Among 11 crystals that contain lanthanum, we look for one whose density equals 7.26 g/cm³ within 0.05 g/cm³. The chgnet package calculates the density at the CHGNet 0.3.0 level for one candidate at a time.

The following table gives the mean atomic mass of every candidate.

```
candidate   structure  mean atomic mass (u)
LaLuAl2O6       I-42m                 46.38
La3InN          Pm-3m                109.11
LaAl4          I4/mmm                 49.37
La2YAlO6          R-3                 48.97
LaAg        CsCl type                123.39
LaRu2Si2       I4/mmm                 79.44
La2ScAlO6         R-3                 44.58
LaZn        CsCl type                102.14
LaPb3      Cu3Au type                190.13
Sr2LaTaO6      P4/mmm                 59.11
La2SeO2         P-3m1                 77.76
```

For crystals that contain lanthanum, earlier results link a higher mean atomic mass to a higher density in most cases, and the search follows this trend.

First, La2SeO2 yields 6.10 g/cm³. That is too low, so the next candidate has a higher mean atomic mass: La3InN, at 109.11 u. It gives 6.62 g/cm³. To raise the value, we pick a crystal with a higher mean atomic mass, LaAg at 123.39 u. It gives 7.25 g/cm³. The result lies within the tolerance, so this is the crystal we look for, found after three runs.